Choosing the pressure for a set change in volume per atom in MoSnTe2S2 (P-6m2)

At which pressure does the change in volume per atom of MoSnTe2S2 (P-6m2) reach -2.67 %, within 0.30 %? Calculations with LDA in CP2K answer this. The available settings are limited to 1.5, 3, 4.5 and 6 GPa.

At 6 GPa, the first calculation gives -8.23 %.

The first run used an end setting. Its result is too low. So the remaining candidates all lie on one side. The run at 4.5 GPa comes next. It yields -6.64 %.

Joined by a straight line, the last two runs reach the target at about 0.8 GPa. So the next run is at 1.5 GPa, the nearest setting available. It gives -2.66 %.

The result is close enough to the target. No further runs are needed.